### Finding the biaxial strain in the (0001) plane at which Ga4SeS3 (P3m1) reaches a given band gap

In this exercise we look for the biaxial strain in the (0001) plane at which Ga4SeS3 (P3m1) has a band gap of 0.98 eV, within 0.03 eV. The calculations are done with PBE+D3(BJ) in GPAW 26.7.0. Only the settings -1.6, -0.8, 0, +0.8 and +1.6 % are open to calculation, so the search proceeds over this list alone.

A first calculation at -0.8 % yields 1.48 eV. This is too high, and a single run does not tell us which way to go, so we make a second run at +0.8 %. It gives 1.15 eV. The straight line through the two latest runs meets the target at about +1.62 %. Taking the nearest available setting, +1.6 %, we find 0.97 eV. The result is within the tolerance of the target, so we stop here, having made three runs.

The following table brings the runs together in the order in which they were made, so the steps of the exercise can be followed at a glance.

| strain (%) | band gap (eV) |
|---|---|
| -0.8 | 1.48 |
| 0.8 | 1.15 |
| 1.6 | 0.97 |